We have 10 films that contain aluminium. We want one with an ionisation energy of 6.38 eV, give or take 0.06 eV. Each candidate is calculated in turn with WC in SIESTA 5.4.2. Before these calculations, all structures had been relaxed with r2SCAN. Earlier calculations give the band gap of each candidate. The table lists these values.

\begin{tabular}{lrrr}
\hline
candidate & crystal structure & film & band gap (eV) \\
\hline
AlGa2As3(11-20) & P3m1 & 6.0 Å & 0.318 \\
AlIn2SbAs2(100) & Imm2 & 8.5 Å & 1.020 \\
Al3GaO6(11-20) & R-3 & 9.8 Å & 3.408 \\
AlGaInAs3(010) & Imm2 & 4.1 Å & 1.529 \\
GaAlN2(11-20) & P3m1 & 7.9 Å & 2.170 \\
AlInO3(11-20) & R3c & 7.7 Å & 1.789 \\
YAlO3(11-20) & R-3c & 7.9 Å & 4.057 \\
Al3GaIn2As3P3(010) & Cm & 6.1 Å & 0.555 \\
Al3AsPN(11-20) & P3m1 & 3.7 Å & 1.654 \\
Al2GaSb3(11-20) & P3m1 & 4.3 Å & 1.400 \\
\hline
\end{tabular}

Earlier results on films that contain aluminium help here. Where the band gap is larger, the ionisation energy is mostly higher. The next candidate is chosen on this basis.

Starting with Al3AsPN(11-20), we obtain 5.40 eV. Too low. The next choice is GaAlN2(11-20), whose band gap is larger, at 2.170 eV. Its result is 5.64 eV. Linear estimate from the last two results: band gap about 3.761 eV. Closest remaining candidate YAlO3(11-20) (4.057 eV) gives 6.38 eV. That crystal meets the target of 6.38 eV. The search ends after three runs.